Matching a set work function within films that contain tellurium

To find which of 12 films that contain tellurium reaches a work function of 4.81 eV within 0.04 eV, the work function is calculated for one candidate after another with PBEsol in Quantum ESPRESSO 7.5. Candidates and their mean nearest-neighbour distance, from prior calculations:

```
candidate         crystal structure                     film  mean nearest-neighbour distance (Å)
InTe(110)                 rock salt                   17.4 Å                               3.0171
Rh3Te4(001)                    C2/m                   11.8 Å                               2.5955
ZrSiTe(100)                  P4/nmm                    3.7 Å                               2.6511
Ni3Te4Cl2(10-10)                  –  10 Å, Cl at the surface                               2.4614
HgTe(100)                     I-4m2                   11.8 Å                               2.9946
NiPt2Te3(001)                  C2/m                    7.6 Å                               2.4872
CrTe(10-10)               NiAs type                   14.0 Å                               2.7749
Cd2TeSe(100)                 P4/nmm                    6.3 Å                               2.7229
GeSb2Te4(10-11)                R-3m                    3.7 Å                               2.8776
TeSe(110)                    P4/mmm                   14.3 Å                               2.8287
PdTe(10-10)               NiAs type                   14.4 Å                               2.7511
Ge5Te2O8(100)                     –  11 Å, Te at the surface                               2.0274
```

Among films that contain tellurium, a larger mean nearest-neighbour distance mostly goes with a smaller work function, according to earlier results. The search uses this. The search starts with HgTe(100), which gives 4.53 eV. Too low. The next choice is CrTe(10-10), whose mean nearest-neighbour distance is smaller at 2.7749 Å. It yields 4.53 eV. The result falls short of the target. Next is a crystal with a smaller mean nearest-neighbour distance, Rh3Te4(001) (2.5955 Å), which gives 4.78 eV. This is the crystal sought, and the search ends.